**A search for a given effective electron mass among crystals that contain zinc**

The goal is an effective electron mass of 0.12 mₑ, within 0.01 mₑ. There are 13 crystals that contain zinc to choose from, and each is calculated with PBE in VASP only when needed.

Earlier calculations give the band gap of each candidate, listed in the table below.

| candidate | structure | band gap (eV) |
|---|---|---|
| Zn7CdTe8 | R3m | 0.804 |
| Mg2Zn3Hg3S8 | P3m1 | 0.431 |
| Mg3ZnSi4N8 | R-3m | 2.577 |
| Ca10ZnCdO12 | C2/m | 3.018 |
| CaZn2HgS4 | P3m1 | 0.982 |
| Mg3Zn2CdS6 | P3m1 | 1.911 |
| Mg3Zn5Te8 | Pm | 1.423 |
| ZrZnCu2S4 | I-4 | 1.084 |
| Sc3Zn2GaO8 | Cm | 2.645 |
| Zn5Te2SeS2 | I-4m2 | 0.908 |
| ZnBe3Se3S | R3m | 2.640 |
| ZnBe5Cd3Hg3S12 | P31m | 0.809 |
| ZnPb3Se3S | R3m | 0.943 |

In earlier results for crystals that contain zinc, crystals with a larger band gap mostly show a larger effective electron mass. That is the rule used here to select candidates.

As a first candidate, ZnPb3Se3S gives 0.32 mₑ. Since the result is too high, we pick a crystal with a smaller band gap, namely Mg2Zn3Hg3S8 (0.431 eV), and get 0.12 mₑ. The search among the candidates therefore ends with this crystal, whose result lies within the tolerance.